Searching among crystals that contain tellurium for a given band gap

This section searches 13 crystals that contain tellurium for a band gap of 3.0 eV, with a tolerance of 0.1 eV. The band gap is calculated for each candidate in turn, with G0W0@PBE in VASP 6.6.1. Before these calculations, the structures were relaxed with a different method, PBEsol. Below, each candidate is listed with its mean atomic mass, which is known beforehand.

| candidate | structure | mean atomic mass (u) |
|---|---|---|
| Zn3TeSeS | P3m1 | 72 |
| Sr4Te3S | Pm-3m | 96 |
| Ga4TeSeS2 | Pm | 69 |
| Al2Te3 | R3 | 87 |
| MgZnTeSe | P3m1 | 74 |
| RbInTe2 | I4/mcm | 114 |
| ZrTeO4 | Cmmm | 47 |
| Ca4TeS3 | Pm-3m | 48 |
| Li3NbTe2S2 | Cmm2 | 54 |
| AlGaIn2Te6 | P1 | 109 |
| Ge3SnTe4 | Cm | 106 |
| Be4Te3Se | P-4m2 | 62 |
| LiSbTe2 | R-3m | 96 |

The choice is guided by a trend seen in earlier results for crystals that contain tellurium: those with a higher mean atomic mass mostly show a smaller band gap.

For the first candidate, Al2Te3, the result is 1.5 eV. Too low, so Li3NbTe2S2 is tried next, with a lower mean atomic mass of 54 u. Its result is 3.4 eV. A straight line through the last two results puts the target at a mean atomic mass of about 61 u. Among the crystals left, Be4Te3Se comes nearest, at 62 u, and gives 2.8 eV. The search ended without a match. Judging by the results so far and the rule that guided the search, the wanted crystal should have a mean atomic mass between 54 u and 62 u, but none of the untried candidates falls in that range. The closest result was that of Be4Te3Se, at 2.8 eV.